Search over pressure for a target maximum zone-centre phonon frequency without LO shift of GaBPN (P3m1)

We search for the pressure that brings the maximum zone-centre phonon frequency without LO shift of GaBPN (P3m1) to 980.9 cm⁻¹ ± 4.0 cm⁻¹, using PBEsol in GPAW. Runs are restricted to 0, 5, 10 and 15 GPa, with no intermediate settings possible.

We start at 5 GPa and obtain 927.1 cm⁻¹. The value is too low, but a single point gives no direction. At 15 GPa the result is 980.1 cm⁻¹. This meets the target within the tolerance, which ends the search.